Which of the 11 crystals of three elements reaches an effective hole mass of 0.58 mₑ, within 0.10 mₑ? To answer this, SCAN calculations in VASP are run for one candidate at a time. Relaxation of the crystal structures had been done beforehand with r2SCAN.

The table below lists the minimum direct gap for each candidate, taken from earlier calculations.

| candidate | minimum direct gap (eV) |
|---|---|
| ZrGeO4 (P2_1/c) | 3.096 |
| Al2HgS4 (I-4) | 2.516 |
| B6AsN5 (Cm) | 1.480 |
| Mg2SnF6 (P-62m) | 4.634 |
| TaSN (C2/m) | 1.881 |
| TiSiO4 (P-3m1) | 3.692 |
| MgZn4O5 (I-4m2) | 1.478 |
| GaInS3 (R3c) | 0.899 |
| LiInS2 (I-42d) | 2.674 |
| K3TaO8 (I-42m) | 3.941 |
| Ta3NbO10 (Pmm2) | 2.873 |

Among crystals of three elements, a larger minimum direct gap has mostly gone with a larger effective hole mass in earlier results. The choice of candidates follows this trend.

The first candidate is K3TaO8, with an effective hole mass of 3.91 mₑ. Since the result is above the target, the next candidate has a smaller minimum direct gap. The choice is GaInS3 (0.899 eV), which gives 0.65 mₑ. That value lies close enough to 0.58 mₑ, and this crystal ends the search after two runs.